The question for MgSiN2 (Pna2_1) is this: at which share of Mg replaced by Zn does its density come to 3.6 g/cm³, within 0.1 g/cm³? Calculations with PET-OMAD-S in UPET will tell us. The only settings at which we can run the calculation are 0, 25, 50, 75 and 100 %.

Starting at 100 %, we obtain 4.9 g/cm³. The first run was made at one end of the range of settings, and its value came out too high. Only settings on one side of it are left to try, so we turn next to 75 %, which gives 4.5 g/cm³. If we draw a straight line through the last two results, it meets the target at roughly 19 %. We therefore run at 25 %, the closest setting available, and obtain 3.6 g/cm³. At 25 % we have 3.6 g/cm³, close enough to 3.6 g/cm³, and the search is complete after three runs.